This section finds the pressure that gives Al3InAs4 (P-43m) a mean nearest-neighbour distance of 2.5051 Å. The tolerance is 0.0030 Å. MACE-MPA-0 calculations in MACE 0.3.16 are used. The choice of setting is limited to 0, 1.5, 3 and 6 GPa.

The search begins at 3 GPa, which gives 2.4753 Å. The last result is too low, and pressure usually brings the atoms closer together. The next setting is 1.5 GPa. It yields 2.4902 Å. From a straight line through the last two points, the target lies at about 0.0 GPa. The run at 0 GPa gives 2.5068 Å. This is within the tolerance, so the search ends.